## Matching a target longitudinal speed of sound within a set of crystals of space group I4/mmm that contain nickel

In this exercise, we search 12 crystals of space group I4/mmm that contain nickel for one with a longitudinal speed of sound of 4.656 km/s, to within 0.060 km/s. Each candidate is calculated separately with PET-OMat-S in UPET.

The following table shows the mean nearest-neighbour distance for all candidates, known from earlier calculations.

```
candidate,mean nearest-neighbour distance (Å)
Ni2Pd,2.5103
NiAgRu2,2.6169
MnFeNi2Pt4,2.6740
Ti2NiSi6,2.4520
InCo2Ni,2.6220
CoNi2Sn6,2.6928
Ni3Pd,2.5699
FeCo4Ni4,2.4764
Fe12CoNiPt2,2.4938
MnNi4,2.4712
Co2Ni5Pt,2.5339
TaAl2Ni,2.7551
```

We pick candidates with one trend in mind. In earlier results for crystals of space group I4/mmm that contain nickel, a larger mean nearest-neighbour distance mostly came with a lower longitudinal speed of sound.

First we calculate Fe12CoNiPt2 and obtain 4.961 km/s. The result is above the target. We therefore pick a crystal with a larger mean nearest-neighbour distance, Co2Ni5Pt (2.5339 Å), and get 5.409 km/s. This goes against the rule of thumb: Co2Ni5Pt takes us further from the target. Clearly the mean nearest-neighbour distance is not the only factor, and the search goes on. We need a lower result, which points to a larger mean nearest-neighbour distance. NiAgRu2, with 2.6169 Å, gives 5.104 km/s. Drawing a straight line through the last two points, we expect the target at a mean nearest-neighbour distance of about 2.7388 Å. We pick TaAl2Ni, whose mean nearest-neighbour distance of 2.7551 Å is nearest, and get 4.627 km/s. The result is within the tolerance, and this crystal is the one the search was after.